**Finding the pressure at which Ba6InAg (P-6m2) reaches a chosen density of states near the Fermi level**

We wish to determine the pressure that brings the density of states near the Fermi level of Ba6InAg (P-6m2) to 1.386 states/eV per atom, to within 0.004 states/eV per atom. The calculations are made in the unnamed plane-wave code with PBEsol. It should be kept in mind that runs are possible at 0, 0.5, 1 and 1.5 GPa and at no other settings.

We begin at 0 GPa and obtain 1.418 states/eV per atom. Since the first run sat at the edge of the available settings and its value was too high, the remaining settings all lie on one side. Of these, 1 GPa is tried next and gives 1.356 states/eV per atom. If we draw a straight line through the last two runs, it meets the target at roughly 0.52 GPa. We therefore take the nearest available setting, 0.5 GPa, and obtain 1.386 states/eV per atom. With this result the target is met within the tolerance. In total the search required three runs.